To determine the biaxial strain in the (0001) plane at which MoSe2 (P6_3/mmc) attains a density of 7.34 g/cm³, within 0.02 g/cm³, a series of PBE+D3(BJ) calculations was carried out in VASP 6.6.1. Calculations are available only at -3, -2, -1 and 0 %, so the search is confined to these settings.

At 0 %, the initial run yields 7.12 g/cm³.

Because stretching a crystal usually lowers its density, a result that is too low points to the side of the range where −2 % lies, and the run at that setting gave 7.35 g/cm³.

This is close enough to the target of 7.34 g/cm³, and the search ended after two runs.

The runs suggest, on interpolation, that exactly 7.34 g/cm³ is reached at about −1.91 %.